## Identification of a crystal with a specified effective hole mass among crystals of space group Pmm2

This search concerns 12 crystals of space group Pmm2, of which one with an effective hole mass within 0.070 mₑ of 1.336 mₑ is to be found. Each candidate is evaluated separately in VASP 6.6.1 with PBEsol.

The table below lists the minimum direct gap of the candidates, as determined in earlier calculations.

\begin{tabular}{lr}
\hline
candidate & minimum direct gap (eV) \\
\hline
Zr3TiS8 & 1.065 \\
MgZr2PbO6 & 3.192 \\
Cd8Te7Se & 0.520 \\
Zr2GeSnO8 & 0.957 \\
Sc2AlInN4 & 1.433 \\
LiTi2AlO6 & 3.197 \\
KNaHf4Bi2O12 & 3.494 \\
TaNbS5 & 0.882 \\
SrCaTi2O6 & 2.238 \\
TaNbSe5 & 0.681 \\
TaNbO5 & 2.581 \\
GaIn3P4 & 0.721 \\
\hline
\end{tabular}

For crystals of space group Pmm2, earlier results indicate that the effective hole mass is mostly larger where the minimum direct gap is larger. The candidates are chosen on this basis.

The search begins with KNaHf4Bi2O12, giving 1.753 mₑ. Since the value was above the target, TaNbO5 was tried next, with a smaller minimum direct gap of 2.581 eV. The result was 1.999 mₑ. Contrary to expectation, TaNbO5 gave a result further from the target, so the minimum direct gap cannot serve as the sole guide. Further candidates are considered. To bring the value down, the search moved to a smaller minimum direct gap: Sc2AlInN4, with 1.433 eV, gave 0.577 mₑ. A linear estimate from the last two points places the target near a minimum direct gap of 2.046 eV. The closest remaining candidate is SrCaTi2O6, at 2.238 eV, which yielded 1.299 mₑ. The target of 1.336 mₑ is thereby met within the tolerance, and this crystal is identified as the one sought.